We want the thickness of a film with (001) faces at which NbSi2 (I4/mmm) has a density of states near the Fermi level of 0.362 states/eV per atom. A tolerance of 0.003 states/eV per atom is allowed. The runs use PBE in CP2K 2026.2. Before these calculations, the structures had been relaxed with PBEsol. Only 4.1, 8.2, 12.3 and 16.4 Å can be used as settings.

The search begins at 4.1 Å, where the value is 0.701 states/eV per atom.

The first run used the setting at one end of the range, and its value came out too high. Only settings on one side remain, so 8.2 Å is next. It gives 0.361 states/eV per atom. This is within the tolerance. The search ends after two runs.